This section looks for a density of 5.45 g/cm³, within 0.30 g/cm³, among 11 crystals that contain chromium. We compute the density of each candidate separately, with r2SCAN in the unnamed code.

The table below gives the known mean atomic mass of each candidate.

```
candidate  structure  mean atomic mass (u)
TiCr2       P6_3/mmc                    51
Ti2CrB2       P4/mbm                    34
LiCr3O8         Pnnm                    24
Nb2Cr3Mo        R-3m                    73
Ti2CrPt      Heusler                    86
NaCrO2          R-3m                    27
ScCr2       P6_3/mmc                    50
ZrCr2       P6_3/mmc                    65
Rb3Cr2Cl9   P6_3/mmc                    49
Li3CrS4        P-43m                    25
HfCr2       P6_3/mmc                    94
```

The choice follows a trend seen in earlier results for crystals that contain chromium. Those with a higher mean atomic mass mostly have a higher density. The search begins with HfCr2, which gives a density of 10.68 g/cm³. The value exceeds the target. A lower mean atomic mass is called for. Rb3Cr2Cl9 has 49 u and gives 2.97 g/cm³. The last two results define a straight line. It meets the target at a mean atomic mass of about 63 u. ZrCr2, at 65 u, is nearest among those left. It yields 7.21 g/cm³. By a straight line through the last two results, the target needs a mean atomic mass of about 58 u. We pick TiCr2, whose mean atomic mass of 51 u is closest. It gives 6.35 g/cm³. Too high. The next candidate should have a lower mean atomic mass. ScCr2, at 50 u, gives 5.60 g/cm³. This meets the target of 5.45 g/cm³, so the search ends here.